## Worked exercise: searching crystals that contain sodium for a given band gap

Exercise: search 8 crystals that contain sodium for a band gap of 3.4 eV. The tolerance is 0.1 eV. We calculate one candidate at a time with r2SCAN in GPAW. All crystal structures had been optimized with LDA before the calculations.

The mean atomic mass of each candidate is already known. It is listed below.

| candidate | structure | mean atomic mass (u) |
|---|---|---|
| NaLiTa2O6 | R3 | 48.8 |
| NaAlSeS | R3m | 40.3 |
| NaGaF4 | R-3m | 28.1 |
| NaInF4 | R-3m | 35.6 |
| NaTlF4 | R-3m | 50.6 |
| NaAg2PS4 | P-42c | 49.7 |
| NaAg3S2 | Fd-3m | 68.5 |
| Na2TaNbO6 | P4/mmm | 41.6 |

For crystals that contain sodium, earlier results link the mean atomic mass to the band gap. A higher mean atomic mass mostly comes with a smaller band gap. The search follows this trend.

A first calculation for NaLiTa2O6 yields a band gap of 3.9 eV. Too high. Next comes NaTlF4, with a higher mean atomic mass of 50.6 u. It yields 3.4 eV. This lies within the tolerance. The search therefore stops at this crystal.